# Search over pressure for a target lattice parameter c in ZnF2 (rutile)

At which pressure does the lattice parameter c of ZnF2 (rutile) come to 3.1392 Å, to within 0.0020 Å? Calculations with AM05 in Quantum ESPRESSO 7.5 are used to answer this. Calculations are available only at the following settings: 0, 3, 6, 9 and 12 GPa.

The first run, at 3 GPa, gives 3.1266 Å.
So far the result is too low. It is known that pressure usually shortens the lattice parameters. The search therefore moves to 0 GPa, which yields 3.1383 Å.
The result is within the tolerance, so no further run is needed. In total, two runs were made.